# Finding a crystal with a chosen band gap among crystals of 5 elements

The task is to find, among 9 crystals of 5 elements, a crystal with a band gap of 0.9 eV, to within 0.1 eV. Each candidate is calculated separately with PBE+D3(BJ) in SIESTA 5.4.2.

Before we begin, it helps to see what is known. Earlier calculations give the following mean nearest-neighbour distances for the candidates.

```
candidate              mean nearest-neighbour distance (Å)
MgZnCdHgTe4 (I-4)                                    2.724
MgZn3Sn2Se3S3 (P31m)                                 2.475
MgZnSiGeO6 (R3)                                      1.862
In2AgAuI2N2 (C2)                                     2.332
KCaCO3F (P-6m2)                                      1.782
Cs2AgBiI4Br2 (I4/mmm)                                3.157
HgH4C4N2Cl2 (C2/m)                                   1.502
ZnCdSiGeO6 (R3)                                      1.883
Zn3Hg3Te2Se3S (P31m)                                 2.516
```

For crystals of 5 elements, earlier results suggest a pattern. Where the mean nearest-neighbour distance is larger, the band gap is mostly smaller. We let this guide the search.

First in line is MgZnSiGeO6. The calculated band gap is 3.4 eV. We are above the target, so the next crystal should have a larger mean nearest-neighbour distance. MgZnCdHgTe4 fits, with 2.724 Å, and gives 0.9 eV. That is close enough to 0.9 eV, and the search ends with this crystal.